To find a crystal among 13 films that contain aluminium with a surface energy of 1.186 J/m² (within 0.020 J/m²), candidates were calculated one after another at the EAM level using LAMMPS.

The following table collects the mean nearest-neighbour distances of the candidates, which are known from earlier calculations.

```
candidate        crystal structure    film  mean nearest-neighbour distance (Å)
Al5Cu(100)                    Cmmm   7.9 Å                               2.6085
Al4Ni3(001)                   C2/m  13.7 Å                               2.3929
Al2Cu2Pt(001)                 C2/m  13.4 Å                               2.5925
ZrAl2(10-10)              P6_3/mmc   4.6 Å                               2.7706
Al2Ni(11-20)                 P-3m1  11.1 Å                               2.4599
Ti2AlCu(110)                  Pmmm   7.0 Å                               2.7593
Al2CoNi(100)                  P2_1  13.7 Å                               2.3861
TiAl2CoPt2(010)               Amm2   7.8 Å                               2.6465
AlNiCu(11-20)                 P3m1   5.4 Å                               2.5025
AlCoAg(11-20)                 P3m1   7.0 Å                               2.5657
TaAl(11-20)                   R-3m   8.8 Å                               2.7526
Al2NiAg(010)                  C2/m   8.5 Å                               2.6482
AlCu(10-11)                   R-3m   9.6 Å                               2.4439
```

Among films that contain aluminium, a larger mean nearest-neighbour distance has mostly gone with a lower surface energy in earlier results, and the choice of candidates is guided by this.

Calculated first, TaAl(11-20) has a surface energy of 1.608 J/m².

Being too high, this led us to a candidate with a larger mean nearest-neighbour distance, namely ZrAl2(10-10) (2.7706 Å), for which the calculation gives 1.181 J/m².

This matches the target of 1.186 J/m² within the tolerance, so this crystal is the one in question.